### Target mean nearest-neighbour distance of Al4Sb2AsP (Cm): scan over strain along [001] under uniaxial stress

At which strain along [001] under uniaxial stress does the mean nearest-neighbour distance of Al4Sb2AsP (Cm) come to 2.4629 Å, within 0.0020 Å? Runs with HSE06 in VASP 6.6.1 were made to find out. The set of settings was fixed in advance at -3, -1.5, 0, +1.5 and +3 %, so runs could be made at these values only.

The search began at 0 %, which gave 2.4705 Å. So far the value had been too high. It is known that stretching a crystal usually moves its atoms apart. On that basis -3 % was chosen next, and it gave 2.4560 Å. The last two runs, joined by a straight line, met the target near -1.6 %. The next run used -1.5 %, as near as was available, and gave 2.4633 Å. This was close enough to 2.4629 Å, and the search was closed after three runs.